Using SevenNet 0.13.0 with SevenNet-0, the surface energy is calculated for candidates from 10 films with (11-20) faces, one at a time, until one reaches 0.355 J/m² within 0.050 J/m². The candidates and their mean nearest-neighbour distance, as obtained in earlier calculations, are tabulated below.

```
candidate          crystal structure   film  mean nearest-neighbour distance (Å)
MoP(11-20)                   WC type  9.6 Å                                2.417
Sn2TeSe(11-20)                  R-3m  4.3 Å                                2.833
LaY(11-20)                      P3m1  7.4 Å                                3.475
GaHg2PtPb2(11-20)               R-3m  4.7 Å                                2.750
CoCuSi4(11-20)                  R-3m  5.8 Å                                2.278
YScAlN3(11-20)                  P3m1  9.5 Å                                2.055
Ni3CuSn2(11-20)                P-6m2  8.6 Å                                2.525
MgScGaO4(11-20)                  R3m  4.9 Å                                1.947
Ba2AuPtAs2(11-20)              P-6m2  8.9 Å                                2.773
Mg2ZnCdS4(11-20)                R-3m  9.2 Å                                2.457
```

Among films with (11-20) faces, a larger mean nearest-neighbour distance has mostly gone with a lower surface energy in earlier results. This trend is used to choose which candidate to try.

Starting with Sn2TeSe(11-20) gives a surface energy of 0.124 J/m².

Since the result is below the target, GaHg2PtPb2(11-20) is chosen next for its smaller mean nearest-neighbour distance of 2.750 Å. Its result is 0.261 J/m².

With the value below the target, a candidate with a smaller mean nearest-neighbour distance is needed, and Ni3CuSn2(11-20) (2.525 Å) gives 0.476 J/m².

The search ends without a match. Judging by the results so far and the rule used to guide the search, the sought crystal should have a mean nearest-neighbour distance between 2.525 Å and 2.750 Å, yet none of the untried candidates falls within that range. The closest result was that of GaHg2PtPb2(11-20), at 0.261 J/m².